The aim is the strain along [110] under uniaxial stress that brings the uniaxial stress of Y2Hf2O7 (Fd-3m) to 2.30 GPa, within 0.20 GPa. Calculations with PET-OMat-S in UPET 0.3.1 answer this. Runs exist for -1, -0.5, +0.5 and +1 % and for no other setting.

We start at +0.5 %, which gives 1.21 GPa. +1 % is chosen next because the value is too low and more stretching needs more tensile stress. It gives 2.38 GPa. The target of 2.30 GPa is thus met within tolerance, after two runs.